## Which thickness of a film with (110) faces sets the ionisation energy of GaAs (zinc blende) to a given value

Target: ionisation energy of GaAs (zinc blende) equal to 5.02 eV within 0.02 eV, varying thickness of a film with (110) faces. Method PBEsol, code GPAW 26.7.0. The setting can only take the values 4, 6, 8 and 10 Å.

First run, at 10 Å: 4.95 eV. Result of the first run is too low, and it was taken at the outermost setting. The search therefore continues on the only side left, with 8 Å, giving 4.99 eV. Not far enough yet, so further along at 4 Å. Result: 5.26 eV. Between 4 Å and 8 Å the value crosses the target, so 6 Å comes next. It gives 5.03 eV. The target was 5.02 eV, and this result is within the tolerance, which ends the search.

Below is the complete record of runs, in chronological order.

| thickness (Å) | ionisation energy (eV) |
|---|---|
| 10 | 4.95 |
| 8 | 4.99 |
| 4 | 5.26 |
| 6 | 5.03 |